Among 12 crystals of two elements, a crystal is sought whose c-axis lattice thermal conductivity at 300 K equals 116 W/(m K), within 20 W/(m K). Each candidate is calculated in turn with PET-MAD-S 1.6+D3(BJ) in UPET. Each candidate's mean atomic mass, known beforehand, is given in the following table.

```
candidate  structure  mean atomic mass (u)
BeSe           P-3m1                    44
SiC         wurtzite                    20
PdO2       CdI2 type                    46
CdS         wurtzite                    72
BP          wurtzite                    21
BTe            P-3m1                    69
SiC           P6_3mc                    20
HfO2          rutile                    70
AlP         wurtzite                    29
HfS2       CdI2 type                    81
CdI2            R-3m                   122
SiO2          rutile                    20
```

Earlier results for crystals of two elements show that those with a higher mean atomic mass mostly have a lower c-axis lattice thermal conductivity at 300 K, and this guides the choice.

Calculation begins with BeSe, which gives 3 W/(m K). This is too low, so a crystal with a lower mean atomic mass comes next: BP, whose mean atomic mass is 21 u. It gives 415 W/(m K). Because the last result is too high, AlP is chosen next for its higher mean atomic mass, 29 u. It yields 119 W/(m K). With this value inside the tolerance, the search is complete after three runs.